**Al4C3 (R-3m): finding the biaxial strain in the (0001) plane that gives a chosen in-plane stress**

Which biaxial strain in the (0001) plane gives Al4C3 (R-3m) an in-plane stress of -7.340 GPa, within 1.000 GPa? To find out, we ran PBE calculations in VASP 6.6.1 at several settings. Only the settings -3, -1.5, +1.5 and +3 % were available for the runs.

At -3 %, the starting point, the result is -14.511 GPa.

With the value too low, the choice of the next setting follows from the fact that more stretching needs more tensile stress. Accordingly, +1.5 % is tried next, and it yields 5.850 GPa.

A straight line through the last two runs reaches the target at about -1.4 %. The nearest available setting is -1.5 %, which gives -6.765 GPa.

This is within the tolerance, so -1.5 % is the answer, with a value of -6.765 GPa.

For reference, every run from the preceding steps is collected here in chronological order.

| strain (%) | in-plane stress (GPa) |
|---|---|
| -3 | -14.511 |
| 1.5 | 5.850 |
| -1.5 | -6.765 |